I want to find the biaxial strain in the (100) plane at which BiSbS3 (C2) has a band gap of 1.09 eV, within 0.01 eV. For this, I run LDA calculations in FLEUR. The crystal structures were relaxed beforehand with PBE. The protocol allows runs at 0, +1.2, +2.4 and +3.6 % and at no other settings.

Run 1 is at +1.2 %. It gives 1.12 eV. The value is too high, but I do not yet know the direction. At +3.6 %, I obtain 1.05 eV. I estimate the target at about +2.2 % with a straight line through the previous two runs. Running at +2.4 %, the nearest setting, I obtain 1.09 eV. The run at +2.4 %, with 1.09 eV, meets the target of 1.09 eV. The search is finished after three runs.

The table below lists all runs described above, in the order in which I made them.

| strain (%) | band gap (eV) |
|---|---|
| 1.2 | 1.12 |
| 3.6 | 1.05 |
| 2.4 | 1.09 |